Here the target is a film height of 7.277 Å for Bi2Sb4Te3Se6 (single layer), within 0.020 Å, and the quantity we vary is the biaxial strain in its plane. Calculations are done with PET-OMat-S in UPET. Keep in mind that calculations are available only at -2.4, -1.2, 0, +1.2 and +2.4 %, so the answer has to be one of these settings.

The first run, at -2.4 %, gives 7.378 Å. Result of the first run, at an extreme setting: too high. Settings on one side are therefore excluded, and -1.2 % is run next. It gives 7.273 Å. With 7.273 Å at -1.2 %, we are within the tolerance, so the search ends here. The exact target of 7.277 Å would lie at about -1.25 %, according to an interpolation between the runs.